This section looks for a crystal among 14 crystals of space group Cm whose minimum direct gap is 0.803 eV, give or take 0.070 eV. Candidates are calculated one by one with PBEsol in GPAW. Earlier calculations give the mean nearest-neighbour distance of each candidate, as listed below.

| candidate | mean nearest-neighbour distance (Å) |
|---|---|
| AlGa3Sb4 | 2.65 |
| Al5InP6 | 2.38 |
| RbKY2Cd2As4 | 2.86 |
| Ge6TeSe5 | 2.67 |
| AlGa6SbAs6 | 2.47 |
| AlGa3SbAs3 | 2.48 |
| K3Na3Au6As4 | 2.78 |
| LaScTa2O8 | 1.98 |
| Al2In4SbAs5 | 2.53 |
| TiSiN2O | 1.73 |
| MgSiO3 | 1.75 |
| HgPb4SeS4 | 2.69 |
| ZnPbS2 | 2.41 |
| ZrHfPb2Se6 | 2.59 |

Looking at earlier results for crystals of space group Cm, a larger mean nearest-neighbour distance usually comes with a smaller minimum direct gap. The search makes use of this.

The search opens with ZrHfPb2Se6, and its minimum direct gap is 1.375 eV. That is too high, so we turn to a crystal with a larger mean nearest-neighbour distance: K3Na3Au6As4, whose mean nearest-neighbour distance is 2.78 Å. It gives 0.332 eV. A straight line through the last two results puts the target at a mean nearest-neighbour distance of about 2.69 Å. Of the remaining candidates, HgPb4SeS4 (2.69 Å) comes closest, and it gives 0.776 eV. This crystal fits the target of 0.803 eV, which ends the search.